The search covers 10 crystals that contain cadmium. Target: a band gap of 1.18 eV, within 0.05 eV. Each candidate is calculated in turn, with PBEsol in GPAW.

The mean atomic mass of all candidates is already at hand:

```
candidate   structure  mean atomic mass (u)
NbCd2C2          Imm2                  68.3
ZnCd5Te6         P31m                 116.1
CdSnF6            R-3                  43.1
GaCd2AuS4       I-42m                  77.5
Cd2GeSnAs4        I-4                  89.5
ZnCd3S4          Amm2                  66.4
MgCdSe2          R-3m                  73.7
YTlCdN2          Pmm2                  86.7
CaCdO2          P-3m1                  46.1
CaCdAu2       Heusler                 136.6
```

For crystals that contain cadmium, mean atomic mass and band gap tend to move in opposite directions. Earlier results show a higher mean atomic mass mostly paired with a smaller band gap. This steers the choice.

Candidate one is Cd2GeSnAs4. Result: 0.00 eV.

That is too low. The next candidate has a lower mean atomic mass: NbCd2C2, at 68.3 u. It gives 0.00 eV.

The value lies below the target. A candidate with a lower mean atomic mass is needed. CdSnF6, at 43.1 u, gives 3.93 eV.

The linear estimate calls for a mean atomic mass near 60.7 u. The closest remaining candidate is ZnCd3S4, with 66.4 u. The result is 1.09 eV.

This undershoots. The search turns to CaCdO2, whose mean atomic mass is lower at 46.1 u. The result is 1.16 eV.

This is the crystal sought. The search ends.